**Control of the biaxial strain in the (0001) plane to set the mean nearest-neighbour distance of GaInAs2 (R3m)**

The target is a mean nearest-neighbour distance of 2.5384 Å ± 0.0020 Å for GaInAs2 (R3m). The biaxial strain in the (0001) plane is varied and each setting is evaluated with PBE in VASP. Calculations are available only at the following settings: -4.5, -3, -1.5 and 0 %.

An initial run at 0 % gives 2.5511 Å. The current value is too high. Since stretching a crystal usually moves its atoms apart, the next run uses -1.5 % and gives 2.5390 Å. As this is within tolerance of the target value, no further runs are needed.